Among 12 point defects in crystals that contain oxygen, I searched for one with a change in volume per atom of 3.10 %, to within 0.50 %, calculating candidates one by one with PBE+D3(BJ) in GPAW 26.7.0. The distance to the site's neighbours of each candidate is known from earlier calculations:

```
candidate	crystal structure	defect	mean distance to neighbours (Å)
HfTiGe2O8	Pmm2	6.25% Cl	2.50
SnO	P4/nmm	25% N, +1.2% biaxial strain in the (001) plane	2.18
AlHO2	Cmc2_1	12.5% Si, +0.8% biaxial strain in the (010) plane	1.84
WMoO4	P-6m2	25% Cl	2.52
HfO2	CdI2 type	Se-doped, cell of 27 atoms	2.65
PtO2	CdI2 type	Br-doped, cell of 27 atoms	2.48
SeO2	Pmc2_1	P-doped, cell of 24 atoms	2.29
ZrSnO4	P-3m1	P-doped, cell of 24 atoms	2.58
Nb2SeO3	P3m1	25% Ta, −3% biaxial strain in the (0001) plane	2.05
CrAlCl2O2	Pmm2	12.5% N	1.94
SiO2	P4_2/mnm	F-doped, cell of 24 atoms	1.98
Ge2CO2	I-4m2	F-doped, −0.5% biaxial strain in the (001) plane, cell of 25 atoms	1.98
```

In earlier results for point defects in crystals that contain oxygen, the distance to the site's neighbours and the change in volume per atom mostly rise together, with a larger distance to the site's neighbours usually meaning a larger change in volume per atom. This guides my choice.

The first candidate is WMoO4 with 25% Cl, and its change in volume per atom comes out as 12.14 %. To bring the value down I go to a smaller distance to the site's neighbours: F-doped SiO2 at 1.98 Å gives 4.57 %. Going by a straight line through the last two results, the target lies near a distance to the site's neighbours of 1.88 Å. The closest remaining candidate is AlHO2 with 12.5% Si, at 1.84 Å, which gives 3.12 %. The result is close enough to 3.10 %, which makes this the crystal I was after.